**Pressure needed for a given change in volume per atom in Ni3PdSiGe (Pmma)**

The aim is to find the pressure at which Ni3PdSiGe (Pmma) has a change in volume per atom of -1.620 %, within 0.100 %. Method: PBE in VASP. The search is limited to 1.5, 3, 4.5 and 6 GPa, as runs at other settings are not possible.

At 4.5 GPa the result is -2.460 %.
That is too low, and one run does not show which way to go. A second run at 1.5 GPa gives -0.860 %.
The last two results, joined by a straight line, hit the target at about 2.9 GPa. A run at 3 GPa, the nearest setting, gives -1.679 %.
This is within the tolerance of the target, so the search ends.